A worked search: the minimum direct gap of films that contain selenium

In this example we had 11 films that contain selenium and wanted to find one with a minimum direct gap of 1.81 eV, within 0.06 eV. We calculated the minimum direct gap with PBE in Quantum ESPRESSO, one candidate at a time.

For each candidate, the mean nearest-neighbour distance was available from earlier calculations, and we gathered these values into the table below.

```
candidate        crystal structure    film  mean nearest-neighbour distance (Å)
ZnCdSe2(11-20)                P3m1   8.4 Å                               2.4890
Cd4Te3Se(010)                   Cm  11.5 Å                               2.7490
HgSe(110)              zinc blende  11.1 Å                               2.6589
Cd2HgTe2Se(100)              I-4m2   9.2 Å                               2.7364
Na2Au2TeSe(010)               Amm2   7.0 Å                               2.6851
Pb5SeS4(11-20)                R-3m   8.6 Å                               2.7682
CaSe(110)                rock salt   8.4 Å                               2.8582
BaSeO4(100)                   Pnma  13.7 Å                               1.8432
Zn2CdSe2S(010)                  Cm   4.1 Å                               2.3617
HgCdSe2(11-20)                P3m1   6.6 Å                               2.6348
ZnHgSe2(11-20)                P3m1   6.3 Å                               2.4889
```

We used a trend seen in earlier results for films that contain selenium: those with a larger mean nearest-neighbour distance mostly had a smaller minimum direct gap. This guided which candidate we picked.

The search started with BaSeO4(100). The calculation gave 3.55 eV.

The result was above the target. We therefore picked ZnHgSe2(11-20), with a larger mean nearest-neighbour distance of 2.4889 Å, and got 1.43 eV.

We drew a straight line through the last two results. It reached the target at a mean nearest-neighbour distance of about 2.3732 Å, so we took Zn2CdSe2S(010), the closest remaining candidate at 2.3617 Å. It gave 2.27 eV.

This search did not find a crystal, and it is worth seeing why it stopped. The results so far, read through the search rule, placed the wanted mean nearest-neighbour distance between 2.3617 Å and 2.4889 Å, and no untried candidate lay in that range. The closest one was ZnHgSe2(11-20), with 1.43 eV. In total the search took three runs.